### Ga5InAs3P3 (Pm): solving for the strain along [100] under uniaxial stress that yields a given mean nearest-neighbour distance

This search looks for the strain along [100] under uniaxial stress that brings the mean nearest-neighbour distance of Ga5InAs3P3 (Pm) to 2.4116 Å within 0.0010 Å, using MACE with MACE-MPA-0. Only the following settings are available for runs: -4.5, -3, -1.5 and 0 %.

To begin, we calculate at -3 %. The result is 2.4079 Å.

We know that stretching a crystal usually moves its atoms apart. With the current value too low, the workflow steps to 0 % and obtains 2.4219 Å.

Since the runs at -3 % and 0 % bracket the target, the next run is at -1.5 %, in between. The result is 2.4148 Å.

Neither -3 % nor -1.5 % gives a result within the tolerance, although the target 2.4116 Å lies between them and no setting sits in between. We report -1.5 % as the closest, with 2.4148 Å. Drawing a straight line between the two results suggests the target would be reached near -2.2 %.

The table below lists every run described above, in the order they were carried out.

| strain (%) | mean nearest-neighbour distance (Å) |
|---|---|
| -3 | 2.4079 |
| 0 | 2.4219 |
| -1.5 | 2.4148 |